Here we look for a crystal among 12 crystals of space group P3m1 with a Debye temperature of 419 K, within 6 K, calculating the Debye temperature with EAM in LAMMPS candidate by candidate.

The mean nearest-neighbour distance of each candidate comes from earlier calculations and is collected in the following table.

```
candidate  mean nearest-neighbour distance (Å)
Co10NiCu                                 2.501
CoCu3Pt2                                 2.549
CoNiPd2                                  2.560
AlCoNi                                   2.480
Fe2Co5Pd3                                2.534
CoCu2Ag                                  2.571
Co3Ni4Cu                                 2.498
Fe2Co5Pt3                                2.525
CoNiCu                                   2.496
TiTaMo                                   2.767
NiPd                                     2.586
Fe2Co5Ni3                                2.503
```

Among crystals of space group P3m1, a larger mean nearest-neighbour distance has mostly gone with a lower Debye temperature in earlier results. That is a useful guide for picking the next candidate.

The first crystal calculated is Fe2Co5Ni3. Its Debye temperature is 392 K. Since the result is below the target, a crystal with a smaller mean nearest-neighbour distance comes next. AlCoNi, at 2.480 Å, gives 469 K. From a straight line through the last two points, the target corresponds to a mean nearest-neighbour distance of roughly 2.495 Å. Among the remaining crystals, CoNiCu with 2.496 Å comes closest. It gives 417 K. That is close enough to 419 K, which makes this the crystal the search was after.